The aim here is to find at which thickness of a film with (110) faces the mean nearest-neighbour distance of BeSiAs2 (I-42d) comes to 2.225 Å, within 0.002 Å. I answer this with r2SCAN calculations in GPAW. Calculations can be carried out only at the following settings: 3.8, 7.5, 11.3 and 15.1 Å.

The first run, at 7.5 Å, gave 2.255 Å. The result is too high, but one point cannot show the direction of change, so I added a run at 15.1 Å. This gave 2.270 Å. This step went the wrong way, so the next run used 3.8 Å, on the opposite side. It gave 2.226 Å. The result agrees with the target within the tolerance, and the search was complete after three runs.